**Finding the biaxial strain in the (111) plane at which SrS (rock salt) reaches a target isotopically pure lattice thermal conductivity at 300 K**

At which biaxial strain in the (111) plane does the isotopically pure lattice thermal conductivity at 300 K of SrS (rock salt) reach 10.2 W/(m K), within 0.3 W/(m K)? Calculations with PET-MAD-S 1.6+D3(BJ) in UPET answer this. Runs can only be done at 0, +1.5, +3 and +4.5 %. Nothing in between is available.

A first run at 0 % gives a value of 14.8 W/(m K). With the first run at an extreme setting giving too high a value, there was only one way to go, and +3 % was run next, giving 10.0 W/(m K). That is close enough to the target of 10.2 W/(m K), so the search stops here after two runs. Linear interpolation between the runs places an exact 10.2 W/(m K) near +2.88 %.